For WSiO5 (I4mm), we look for the pressure that brings the volume per atom to 14.730 Å³, allowing a tolerance of 0.030 Å³. Each run is a calculation with PBE in the unnamed code. The calculations are limited to a fixed set of settings, namely 0, 1.5, 3 and 6 GPa, and no values in between are available.

A first run at 0 GPa yields 15.017 Å³. The value so far is too high. Since pressure lowers the volume per atom, the next setting should lie on the side this indicates, and so we take 3 GPa, which gives 14.731 Å³. The result is close enough to the target of 14.730 Å³, and no further runs are needed.